# Adjusting biaxial strain in the (10-10) plane to set the band gap of AlIn3O6 (R3)

The question was at which biaxial strain in the (10-10) plane the band gap of AlIn3O6 (R3) reached 1.51 eV, within 0.01 eV. It was answered with LDA calculations in CP2K. The crystal structures had been relaxed with PBE before these calculations. Runs were available for -3, -2, -1 and 0 %, and only for these.

The first run, at 0 %, gave 1.40 eV. The value from the first run was too low. That run had used an extreme setting, so all remaining settings lay on one side of it, and -2 % came next, giving 1.49 eV. The direction was right but the target was not yet reached, so a run at -3 % followed, giving 1.51 eV. The result lay within the tolerance of the target, so no further runs were made.